### Search among crystals that contain antimony for a target band gap

A band gap of 4.397 eV, within 0.040 eV, is the target of this search among 8 crystals that contain antimony. For each candidate, the band gap is obtained from a separate r2SCAN50 calculation in VASP 6.6.1. These calculations were performed on structures that had already been relaxed at the HSE06 level.

The mean atomic mass of each candidate is already known and is listed in the following table.

```
candidate    structure  mean atomic mass (u)
Ga4SbAs3        P6_3mc                 78.18
Rh3IrSb4Se4         R3                108.66
RhIrSb2Se2        P2_1                116.10
Ga4SbAs3        Cmc2_1                 78.18
Ga4SbAs3            Pm                 78.18
IrSbSe           P2_13                130.98
RhIr3Sb4Se4         R3                123.54
RhSbSe           P2_13                101.21
```

Earlier results for crystals that contain antimony show that those with a higher mean atomic mass mostly have a larger band gap. This is used to guide the choice of candidates. For Ga4SbAs3 (Pm), the first candidate, the calculated band gap is 2.656 eV. This result is below the target, so a crystal with a higher mean atomic mass is taken next: IrSbSe, whose mean atomic mass is 130.98 u. It gives 4.398 eV. For IrSbSe, the calculated value of 4.398 eV is sufficiently close to the target, so no further candidates are needed.